In this exercise we ask at which thickness of a film with (11-20) faces the work function of Y (hcp) reaches 2.926 eV, within 0.010 eV. We answer the question with r2SCAN calculations in VASP. All calculations start from structures that were relaxed with PBEsol in a previous step. You are limited to the settings 3.6, 5.4, 7.2 and 9 Å, and no runs can be made at values in between.

At 7.2 Å, where we start, the calculation gives 2.981 eV. That is above the target, but one point is not enough to know in which direction to move. A second run at 3.6 Å gives 2.768 eV. The target now lies between the results at 3.6 Å and 7.2 Å, so we try 5.4 Å, which lies between them. It gives 2.928 eV. Since the value now falls within the tolerance, no further runs are needed, and the search finishes after three runs.

The table below lists every run described above, in the order in which it was carried out.

| thickness (Å) | work function (eV) |
|---|---|
| 7.2 | 2.981 |
| 3.6 | 2.768 |
| 5.4 | 2.928 |